The question is simple: for which pressure does the mean nearest-neighbour distance of Zr2SiC (Pmmn) come to 2.3795 Å, within a margin of 0.0010 Å? Calculations with r2SCAN in VASP supply the answer. Only certain settings are open to the calculations here, namely 0, 1.5, 3 and 4.5 GPa.

A first calculation at 0 GPa comes out at 2.3833 Å. Because pressure usually brings the atoms closer together, a value that is too high points towards 3 GPa. Running that setting yields 2.3711 Å. A straight line through the last two runs reaches the target at about 0.9 GPa. The nearest available setting is 1.5 GPa, which gives 2.3771 Å. The search ends without a match. The target of 2.3795 Å lies between the results for 0 GPa and 1.5 GPa, which are neighbouring settings, but neither comes within the tolerance. The closer of the two is 1.5 GPa, at 2.3771 Å, and a straight line between the two results would reach the target at about 0.9 GPa.